## Strain along [1-100] under uniaxial stress as a handle on the volume per atom of GaIn2Sb2As (P3m1)

Here's a search for the strain along [1-100] under uniaxial stress at which GaIn2Sb2As (P3m1) has a volume per atom of 32.025 Å³ (tolerance 0.030 Å³). All runs are PET-OMat-S, done in UPET 0.3.1. Runs are limited to -1, 0, +1 and +2 %, and no other settings are available.

The first setting tried is 0 %, which gives 32.081 Å³. The value so far is too high. Since stretching a crystal usually gives it more volume, the next setting to try is -1 %, which gave 31.938 Å³. So the search ends without a match. The results for -1 % and 0 % bracket 32.025 Å³, but both are outside the tolerance. The nearest is 0 % at 32.081 Å³, and a linear interpolation suggests the target would be reached at about -0.4 %.